**Which biaxial strain in the (010) plane gives TaAlO4 (Pbcn) the strain normal to the plane we want**

You want to know what biaxial strain in the (010) plane brings the strain normal to the plane of TaAlO4 (Pbcn) to -0.58 %, give or take 0.10 %. I find out with PBEsol in VASP 6.6.1. Keep in mind that the setup allows -1.6, -0.8, +0.8 and +1.6 % and nothing else.

The first run, at -1.6 %, gives 1.36 %.

So far the value comes out too high. I choose -0.8 % next because a crystal that is stretched in a plane usually gets thinner across it, and it gives 0.66 %.

A straight line through the last two runs reaches the target at about +0.62 %. The nearest setting available is +0.8 %, and it gives -0.63 %.

This meets the target -0.58 % within the tolerance, so no further runs are needed.